Which pressure gives InAsO4 (Cmmm) a density of 6.39 g/cm³? A deviation of up to 0.02 g/cm³ is accepted. The density is calculated with PBEsol in VASP. Calculations can be done for 0, 2.5, 5 and 10 GPa and for no other setting.

The first run, at 0 GPa, gives 6.30 g/cm³. The result is too low, and pressure raises the density. So 5 GPa is the next setting. It yields 6.47 g/cm³. The linear estimate from the last two runs is about 2.6 GPa. We take 2.5 GPa, the nearest available, and obtain 6.39 g/cm³. The target is 6.39 g/cm³, and this result lies within the tolerance. We stop here.